Calculations with PBEsol in VASP 6.6.1, one candidate at a time, should find which of 11 films that contain tellurium has a work function of 3.130 eV within 0.080 eV. The following table collects the mean nearest-neighbour distance of the candidates, as earlier calculations give it.

| candidate | crystal structure | film | mean nearest-neighbour distance (Å) |
|---|---|---|---|
| Ni3Te2Se(10-10) | – | 10 Å, Se at the surface | 2.53 |
| IrTe2(001) | C2/m | 8.8 Å | 2.57 |
| Ce2PTe(001) | – | 12 Å, P at the surface | 2.93 |
| Ni3TeSe2(11-20) | – | 10 Å, Te at the surface | 2.35 |
| MgNiTe4(001) | P2_1/c | 6.7 Å | 2.59 |
| NiTeSe(11-20) | P3m1 | 9.3 Å | 2.36 |
| Rh3Te2(100) | Cmcm | 7.4 Å | 2.55 |
| V2Te2S(11-20) | P-6m2 | 3.8 Å | 2.47 |
| Li2GaPTe(110) | – | 10 Å, Li at the surface | 2.51 |
| Co3Te4Se2(010) | – | 9 Å, Se at the surface | 2.43 |
| ReTeS(001) | F-43m | 5.0 Å | 2.44 |

Earlier results for films that contain tellurium show that those with a larger mean nearest-neighbour distance mostly have a smaller work function, and this guides the choice of the next candidate.

We begin with Ni3Te2Se(10-10) and obtain 5.076 eV. A larger mean nearest-neighbour distance should bring the value down, so we try MgNiTe4(001) (2.59 Å) and find 4.819 eV. Joining the last two results by a straight line, we expect the target at a mean nearest-neighbour distance of about 2.98 Å. Ce2PTe(001), at 2.93 Å, lies nearest and gives 3.020 eV. The results collected so far and the rule behind the search point to a mean nearest-neighbour distance between 2.59 Å and 2.93 Å. The untried candidates do not reach into this window, so the search closes without a find. Of the crystals computed, Ce2PTe(001) comes closest, with 3.020 eV.